## Selecting from crystals that contain silicon by band gap

We search 12 crystals that contain silicon for one with a band gap of 5.81 eV (to within 0.10 eV), calculating candidates one by one with PBEsol in ABINIT.

For each candidate, the mean nearest-neighbour distance is already known from earlier calculations:

```
candidate    structure  mean nearest-neighbour distance (Å)
ZrSi3GeSnN8        R3m                                 1.91
HfSi2           P6_422                                 2.66
SiO2             I-42d                                 1.62
CoSi2         fluorite                                 2.30
Si3SnC4           P3m1                                 1.90
Si5C3            P-43m                                 1.99
Hf3Si3N8           P-6                                 1.83
SiGeO4          Pmn2_1                                 1.81
SiPbS4             I-4                                 2.19
W2SiGe           P-6m2                                 2.52
Zr2SiGeO8         Cmm2                                 1.87
WMoSi3Ge          Amm2                                 2.60
```

We are guided by a trend from earlier results for crystals that contain silicon: a larger mean nearest-neighbour distance mostly comes with a smaller band gap.

SiPbS4 comes first, and its band gap is 0.81 eV.

The value is too low, and SiO2, having a smaller mean nearest-neighbour distance of 1.62 Å, is therefore examined. It gives 5.86 eV.

This crystal is the one we were looking for, and the search ends here after two runs.